# Reaching a target volume per atom in NbWSe2S2 (P3m1) by varying the biaxial strain in the (0001) plane

Goal: a volume per atom of 18.35 Å³ for NbWSe2S2 (P3m1), within 0.04 Å³, by choosing the biaxial strain in the (0001) plane. Method: PBE+D3(BJ), run in GPAW. Only the settings -2.4, -1.6, -0.8 and 0 % are open to us.

The starting point is 0 %. There the value is 19.14 Å³.

So far the value is too high. We know that stretching a crystal usually gives it more volume. The search therefore moves to -1.6 %. The result is 18.62 Å³.

A straight line through the last two runs reaches the target at about -2.43 %. The nearest available setting is -2.4 %. It gives 18.36 Å³.

That result is close enough to the target of 18.35 Å³. The search stops here.